### Searching among crystals that contain indium for a wanted band gap

Target: a band gap of 1.33 eV, with a tolerance of 0.06 eV. Candidates: 10 crystals that contain indium. Each is calculated in turn with HSE12s in VASP. The geometries were taken from an earlier relaxation with r2SCAN.

The mean atomic mass of each candidate is already known and listed below:

\begin{tabular}{lrr}
\hline
candidate & structure & mean atomic mass (u) \\
\hline
CuInS2 & P-4m2 & 60.6 \\
Ga2In2AsP3 & R3m & 67.1 \\
GaInN2 & Cm & 53.1 \\
Ga2In2Sb3As & R3m & 101.2 \\
ZnIn4P4S & R3m & 68.1 \\
InSb & C2/m & 118.3 \\
In2Te & CdI2 type & 119.1 \\
InSb & wurtzite & 118.3 \\
GaInAsN & Pmc2\_1 & 68.4 \\
InSb & Cmcm & 118.3 \\
\hline
\end{tabular}

We choose candidates with one rule in mind: in earlier results for crystals that contain indium, those with a higher mean atomic mass mostly had a smaller band gap.

We start with InSb (Cmcm). Its band gap comes out as 0.00 eV. The result is below the target, which points to a crystal with a lower mean atomic mass. For Ga2In2AsP3, with a mean atomic mass of 67.1 u, the value obtained is 1.37 eV. This crystal meets the target, and the search ends after two runs.